The share of P replaced by As at which AlIn3SbP3 (Amm2) attains a given band gap

At what share of P replaced by As does the band gap of AlIn3SbP3 (Amm2) come to 0.601 eV, within 0.020 eV? This is settled by calculations with HSE06 in VASP. The crystal structures had been relaxed beforehand with r2SCAN. Runs could be performed at 0, 33.3, 66.7, 83.3 and 100 % and at no other settings.

At 83.3 %, the first run yields 0.672 eV. With the value too high and only one run so far, a second run at 66.7 % is needed. It yields 0.722 eV. Since the last step went the wrong way, the search turns to 100 %, which gives 0.613 eV. The search thus ends after three runs, the target of 0.601 eV being met within the tolerance.